Target strain normal to the plane of GaIn4CuS8 (F-43m): scan over biaxial strain in the (111) plane

The question was at which biaxial strain in the (111) plane the strain normal to the plane of GaIn4CuS8 (F-43m) would come to 0.7 %, with a tolerance of 0.1 %. Calculations with PET-OMAD-S in UPET 0.3.1 were used to answer it. Runs were limited to -2, -1, +1 and +2 %, and the answer was sought among these settings only.

The first run, at +2 %, gave -1.4 %. The value at that point was too low. Since a crystal that is stretched in a plane usually gets thinner across it, the next run used -1 %, which gave 0.7 %. With this result inside the tolerance, the search was complete after two runs.